We have 11 crystals of space group P-6. We want one with a density of states near the Fermi level of 0.5 states/eV per atom, give or take 0.1 states/eV per atom. Each candidate is calculated separately with PBEsol in FLEUR.

For each candidate, the mean atomic mass is already known. Here it is:

```
candidate	mean atomic mass (u)
Pd6Si2Ge	85
TaIr6SiGe	159
Hf3Co3SiGe2	98
Zr3Co3SiGe2	69
TaNi6SiGe	70
Ti3Co3Si2Ge	50
LiMgPt4	135
Co3Mo3SiGe2	71
Ti3Co3SiGe2	55
TaCo6SiGe	71
TaPt6SiGe	161
```

Earlier results for crystals of space group P-6 show a trend. Those with a higher mean atomic mass mostly have a lower density of states near the Fermi level. We use this to guide the choice. First up is TaPt6SiGe, which gives 0.3 states/eV per atom. The value is below the target. Next comes a crystal with a lower mean atomic mass: LiMgPt4, at 135 u. Its result is 0.5 states/eV per atom. This is close enough to 0.5 states/eV per atom. So this crystal is the one we wanted.